For GaIn3O6 (R3), the goal is a mean nearest-neighbour distance of 2.0766 Å within 0.0008 Å, and the biaxial strain in the (10-10) plane that gives it is sought through CHGNet 0.3.0 calculations in the chgnet package. The available settings were limited to -1.6, -0.8, 0, +0.8 and +1.6 %.

A first run is made at 0 % and gives 2.0719 Å. With the value too low, the choice of the next setting follows from the fact that stretching a crystal usually moves its atoms apart. It is +0.8 %, with a result of 2.0745 Å. From a linear estimate through the last two runs, the target lies near +1.45 %, so the next run is at +1.6 %, the closest setting available. It gives 2.0765 Å. With this value inside the tolerance, the search stops after three runs.